**Search of crystals of three elements for a wanted band gap**

Here the task is to pick, out of 14 crystals of three elements, one whose band gap is 1.917 eV, within 0.200 eV. Each candidate is run separately with PBE0@PBE in GPAW. Structures came from an earlier relaxation with PBE. Below is the mean atomic mass of each candidate, which is known in advance.

| candidate | mean atomic mass (u) |
|---|---|
| Sn2CO6 (C2) | 38.4 |
| HfSiO4 (Cmmm) | 45.1 |
| Sr2ZnS3 (Pnma) | 56.1 |
| AlGa3P4 (Amm2) | 45.0 |
| KPd2O3 (R-3m) | 50.0 |
| LiBiO3 (C2/c) | 52.8 |
| KZnF3 (cubic perovskite) | 32.3 |
| SiGeO4 (F-43m) | 27.5 |
| SiSn3O8 (C2) | 42.7 |
| Na4B2O5 (C2/c) | 17.6 |
| Nb2Pd3Se8 (Pbam) | 87.4 |
| Ga3AlN4 (Cm) | 36.5 |
| Li2CO3 (C2/c) | 12.3 |
| KLuS2 (R-3m) | 69.5 |

Among crystals of three elements, a higher mean atomic mass mostly goes with a smaller band gap, at least in earlier results. That is a useful guide here.

1. For KPd2O3, the first candidate, the calculation gives 2.440 eV.
2. With the last result too high, Sr2ZnS3 follows (mean atomic mass 56.1 u, which is higher), and it gives 4.186 eV.
3. That moved away from the target for Sr2ZnS3, so the rule based on mean atomic mass clearly has limits. To bring the value down, Nb2Pd3Se8 is next, as its mean atomic mass is higher (87.4 u). The result is 1.796 eV.

With that, the search is over, since this crystal meets the target within tolerance.